Looking through crystals that contain aluminium for a target value of estimated Vickers hardness

Question: which of 12 crystals that contain aluminium has an estimated Vickers hardness of 3.4 GPa, within 0.4 GPa? The estimated Vickers hardness is calculated for one candidate at a time, with MACE-MPA-0 in MACE 0.3.16.

Listed here: volume per atom for every candidate, taken from earlier calculations.

| candidate | volume per atom (Å³) |
|---|---|
| AlIn5N6 (P31m) | 15.1 |
| Al5As2P2N (R3m) | 19.6 |
| AlIn2AsN2 (Imm2) | 17.5 |
| Al2Ga6As7P (P3m1) | 23.3 |
| Al2Ga2InAsP4 (Cm) | 22.4 |
| Al4InAs2P3 (Imm2) | 22.7 |
| Al3SbAsP (P3m1) | 24.2 |
| Al3InN4 (P-43m) | 11.8 |
| Al2GaIn3As4P2 (C2) | 25.4 |
| Al3GaIn2N6 (P1) | 12.3 |
| AlGa4P5 (I-4) | 20.9 |
| AlIn2As3 (Pm) | 27.4 |

Choice of candidate uses a trend from earlier results: among crystals that contain aluminium, those with a larger volume per atom mostly have a lower estimated Vickers hardness.

For Al2Ga6As7P, taken first, the estimated Vickers hardness is 5.1 GPa.

Since the value is too high, a crystal with a larger volume per atom is chosen next. This is Al2GaIn3As4P2, with 25.4 Å³, and it gives 4.3 GPa.

The result is above target. Next comes AlIn2As3, whose volume per atom is larger at 27.4 Å³, and it gives 3.6 GPa.

That matches. Search done after three runs.